### Finding a suitable Young's modulus among crystals of space group P-4m2 that contain germanium

This example shows how to search 15 crystals of space group P-4m2 that contain germanium for a Young's modulus of 182.26 GPa, to within 6.00 GPa, by calculating the Young's modulus of one candidate at a time with PBEsol in VASP 6.6.1.

Here is the mean nearest-neighbour distance of each candidate, as found in earlier calculations.

```
candidate   mean nearest-neighbour distance (Å)
Li2Al2SiGe                               2.5585
Si5Ge3                                   2.3825
SiGeSn6                                  2.6935
GePbC2                                   2.0735
SiGeSn2                                  2.6138
Hf2SiGeS2                                2.5983
Ge3Pb                                    2.5554
Si7Ge                                    2.3600
Ti2NiPtGe2                               2.4661
GeSnPb2                                  2.7970
SiGe2C                                   2.1410
Si3Ge                                    2.3677
Hf2Ni2GeSn                               2.5506
Ti2Pt2SiGe                               2.5378
Si7Ge8Sn                                 2.4170
```

In earlier results for crystals of space group P-4m2 that contain germanium, the mean nearest-neighbour distance and the Young's modulus mostly move in opposite directions, with a larger mean nearest-neighbour distance going with a lower Young's modulus. This tells us which candidate to pick. First, SiGeSn6: the calculation gives 65.51 GPa. The result is below the target, so the next candidate should have a smaller mean nearest-neighbour distance. We choose Si7Ge, with 2.3600 Å, and get 148.72 GPa. If we draw a straight line through the last two results, the target falls at a mean nearest-neighbour distance of roughly 2.2256 Å. The closest remaining candidate is SiGe2C (2.1410 Å), which gives 184.87 GPa. This is within the tolerance, so this crystal is the one we were looking for.